The question is at which strain along [0001] under uniaxial stress the minimum direct gap of Mg6ZnO7 (R-3m) comes to 3.39 eV, within 0.01 eV. It was answered by calculations with PBE using VASP. Calculations can be performed only at the following settings: -1.6, -0.8, 0, +0.8 and +1.6 %.

At +1.6 %, the first calculation yielded 3.20 eV.

With the first run placed at the end of the range and its value found to be too low, the settings on one side were excluded. The calculation at +0.8 % followed and gave 3.27 eV.

According to a straight line through the two latest results, the target lies at about −0.57 %. At −0.8 %, the nearest possible setting, 3.39 eV was obtained.

This meets the target of 3.39 eV: at −0.8 %, 3.39 eV is obtained. The search required three runs.